Which strain along [0001] under uniaxial stress yields a minimum direct gap of 2.142 eV (within 0.010 eV) for Ga3AlN4 (P3m1)? We answer with PBEsol calculations in ABINIT. Runs are possible at -1.6, -0.8, 0, +0.8 and +1.6 %, and at no other setting.

We begin with -0.8 %. The result is 2.351 eV. That is too high, and one run does not show which way to go, so we try -1.6 %. It gives 2.393 eV. That moves away from the target, so the next run is at 0 %, in the opposite direction, and yields 2.284 eV. Through the last two results, a straight line hits the target near +2.08 %. At +1.6 %, the nearest setting we can use, we get 2.138 eV. That is close enough to the target 2.142 eV, and the search ends. It takes four runs in total.